Calculations with r2SCAN, run in GPAW 26.7.0, are used here to find the biaxial strain in the (001) plane that brings the density of states near the Fermi level of BaScInSi2 (Cmmm) to 0.475 states/eV per atom within 0.005 states/eV per atom. The atoms sit where a prior relaxation with PBE placed them. The search is confined to -2.4, -1.2, 0, +1.2 and +2.4 %, as these are the only settings at which runs can be made.

The first run, at 0 %, gives 0.458 states/eV per atom. Since the result falls short and one run cannot tell the direction, another run at −2.4 % is made. The result is 0.508 states/eV per atom.

A linear estimate puts the target at about −0.8 %. With −1.2 % as the closest available setting, the calculation returns 0.477 states/eV per atom. This lands close enough to the target of 0.475 states/eV per atom, and the search stops there.